### Search over strain along [1-100] under uniaxial stress for a chosen mean nearest-neighbour distance of BN (P6_3/mmc)

rev-vdW-DF2 calculations in VASP are used to find the strain along [1-100] under uniaxial stress at which BN (P6_3/mmc) has a mean nearest-neighbour distance of 1.4603 Å, to within 0.0005 Å. The available settings are 0, +1.2, +2.4 and +3.6 %, and no runs can be made at other values.

The first run, at +2.4 %, gives 1.4568 Å.

The value so far is too low. Since stretching a crystal usually moves its atoms apart, the next setting is +3.6 %, which gives 1.4603 Å. This is within the tolerance, so the search ends.